The aim is to find the biaxial strain in the (100) plane for which IrWO6 (P4/mmm) has a density of 7.15 g/cm³, with a tolerance of 0.01 g/cm³. Each run is a calculation with PBE in VASP 6.6.1. Calculations are available only at the following settings: -1, -0.5, 0, +0.5 and +1 %.

At +1 %, the first run gives 7.02 g/cm³. The value so far is too low. Since stretching a crystal usually lowers its density, the next run moves to 0 %, which gives 7.10 g/cm³. Drawing a straight line through the last two results, we expect the target at about -0.63 %. The run at -0.5 %, the nearest setting we can use, gives 7.15 g/cm³. This is within the tolerance, so the search stops here.